# Films with (100) faces: selection by ionisation energy

Target: an ionisation energy of 2.957 eV, within 0.100 eV. Candidates: 11 films with (100) faces. Each is calculated in turn with PBE, using VASP 6.6.1.

Table: mean nearest-neighbour distance for each candidate, from earlier calculations.

| candidate | crystal structure | film | mean nearest-neighbour distance (Å) |
|---|---|---|---|
| Na2La2Sb2O(100) | Imm2 | 4.7 Å | 2.66 |
| Ga2InAsP2(100) | Imm2 | 6.1 Å | 2.42 |
| Al5P4N(100) | Imm2 | 3.7 Å | 2.11 |
| Sr4Bi2O(100) | I4/mmm | 5.1 Å | 2.84 |
| Al4GaAs5(100) | Imm2 | 8.1 Å | 2.46 |
| HfO2(100) | I4_1/amd | 8.0 Å | 1.99 |
| In3Sb2P(100) | I-4m2 | 9.1 Å | 2.72 |
| Hg5Te3Se2(100) | Imm2 | 9.2 Å | 2.70 |
| Cd2SeS(100) | Pmn2_1 | 4.3 Å | 2.52 |
| PdPtS2(100) | – | 9 Å, S at the surface | 2.30 |
| AlGa2P3(100) | Cmc2_1 | 17.5 Å | 2.36 |

The choice uses a trend from earlier results for films with (100) faces: where the mean nearest-neighbour distance is larger, the ionisation energy is mostly lower. Starting with In3Sb2P(100), the calculation gives 4.596 eV. The result is above the target. A larger mean nearest-neighbour distance is needed, so Sr4Bi2O(100) (2.84 Å) comes next and gives 3.022 eV. This matches the target of 2.957 eV, so this crystal is the one sought. The search ends after two runs.